Finding the pressure that gives BeS (wurtzite) a chosen band gap

The aim here is a band gap of 3.06 eV for BeS (wurtzite), to within 0.02 eV, by adjusting the pressure. Each trial is a calculation with PBEsol in the unnamed code. It helps to keep in mind that the calculations cover just -2, -1, 0, 0.3, 0.7, 1.5, 3, 5, 7.5 and 10 GPa, and nothing beyond these settings.

At 0 GPa, the starting point, the result is 3.44 eV.

Since the result lies above the target and one run says nothing about the trend, a second run follows at -2 GPa. The result is 3.52 eV.

Drawing a straight line through the two most recent results points to about 9.50 GPa. We take the closest setting, 10 GPa, and get 3.07 eV.

This is close enough to the target of 3.06 eV, so the search stops after three runs.

Taken together, the runs described above look like this, listed in the order they were performed.

| pressure (GPa) | band gap (eV) |
|---|---|
| 0 | 3.44 |
| -2 | 3.52 |
| 10 | 3.07 |